# Choosing the share of Cu replaced by Li for a target density in VCu3S4 (P-43m)

Our goal here: a density of 2.252 g/cm³ for VCu3S4 (P-43m), within 0.100 g/cm³, by choosing the right share of Cu replaced by Li. All runs are done with PBEsol in ABINIT 10.8.3. The available settings are 0, 33.3, 66.7 and 100 %. Nothing in between can be computed.

At 33.3 %, our first calculation gives 3.128 g/cm³. That is too high. One run does not tell us which way to go, so we make a second run at 100 %, which gives 1.617 g/cm³.

Drawing a straight line through the last two results, the target lies near 72 %. The nearest available setting, 66.7 %, gives 2.316 g/cm³. That falls within the tolerance, so the search is finished.

The table below lists every run described above, in the order in which it was made.

```
share replaced (%),density (g/cm³)
33.3,3.128
100,1.617
66.7,2.316
```